For Nb4CN2 (I4/mmm), the question is which biaxial strain in the (001) plane gives a strain normal to the plane of -0.52 % within 0.07 %. Each run is an r2SCAN calculation in VASP 6.6.1. The entries for this crystal cover -1.5, -0.75, +0.75 and +1.5 % and no other settings.

First run: -1.5 %, giving 0.82 %. The value so far is too high. Since a crystal that is stretched in a plane usually gets thinner across it, the next run uses +0.75 %, which gives -0.38 %.

The change was in the right direction but too small. A run further on, at +1.5 %, gives -0.75 %. Settings +0.75 % and +1.5 % are adjacent and their results enclose the target of -0.52 %. Neither lies within the tolerance, so the search ends without a match. The nearest result is -0.38 %, from +0.75 %. Interpolating linearly gives about +1.03 %.